This search seeks the biaxial strain in the (0001) plane for which the mean nearest-neighbour distance of GaN (wurtzite) equals 1.957 Å within 0.001 Å. All runs are PBEsol calculations in Quantum ESPRESSO. Only the settings 0, +1.5, +3 and +4.5 % are available for calculation.

The search starts at +4.5 %, which gives 1.963 Å. The last result was too high. The relevant physical fact is that stretching a crystal usually moves its atoms apart. Accordingly, +3 % was chosen next. This run gave 1.961 Å. A linear estimate from the last two runs places the target near 0.0 %. The run at 0 %, the nearest available setting, gives 1.946 Å. A linear estimate gives about +2.2 %. The nearest setting that can be used is +1.5 %. It gives 1.957 Å. The target is met within the tolerance. The search ends with this run.